To find which of 11 crystals of space group Immm that contain oxygen reaches a longitudinal speed of sound of 7.8 km/s (within 0.1 km/s), I calculated candidates one after the other using PBE in VASP. For guidance I had the mean atomic mass of all candidates already, as in this table.

```
candidate	mean atomic mass (u)
Mg4ZnO5	24.3
ZrHf3O8	62.9
Li2Ag2SO	46.3
HfGeSn2O8	51.4
Si2GeSnO8	31.3
TaBi2SbO8	70.7
Mg4CdO5	29.0
SiGeSn2O8	38.8
TiSiSn2O8	36.8
Hf2GeSnO8	56.4
Hf2SiGeO8	48.8
```

The guide here was a trend from earlier results for crystals of space group Immm that contain oxygen, in which a higher mean atomic mass mostly comes with a lower longitudinal speed of sound.

I started with Hf2GeSnO8, which gave 6.5 km/s.

That is too low, so the next candidate needed a lower mean atomic mass: SiGeSn2O8, with 38.8 u. It gave 7.6 km/s.

A linear estimate from the last two results gives a mean atomic mass of about 35.6 u. The nearest candidate still left was TiSiSn2O8 (36.8 u), which gave 7.8 km/s.

That puts it within the tolerance, so I stopped the search with this crystal.